**Tuning the density of Nb4AlTe8 (F-43m) through the biaxial strain in the (111) plane**

To find the biaxial strain in the (111) plane that gives Nb4AlTe8 (F-43m) a density of 6.80 g/cm³ (within 0.02 g/cm³), I ran UPET with PET-OMAD-S at several settings. The calculations can only be done at -3, -1.5, 0, +1.5 and +3 %, so those are the values to pick from.

The first run, at 0 %, gave 6.93 g/cm³.

The value so far is too high. We know that stretching a crystal usually lowers its density. So I tried +1.5 % next. It gives 6.81 g/cm³.

This lies within the tolerance of the target. The search took two runs.